For SrCd3F8 (Pm-3m), the pressure giving a band gap of 3.575 eV within 0.010 eV is sought through PBEsol calculations in VASP 6.6.1. Within this study, simulations are restricted to 0, 2, 4, 6 and 8 GPa.

The first run, at 0 GPa, gives 3.383 eV.

Starting from the outermost setting produced a result that was too low. This leaves one side of the range, and 4 GPa is tried next, giving 3.515 eV.

The linear estimate from the last two runs is about 5.8 GPa. At 6 GPa, nearest to it, the result is 3.574 eV.

The result agrees with the target of 3.575 eV within the tolerance, and the search is complete.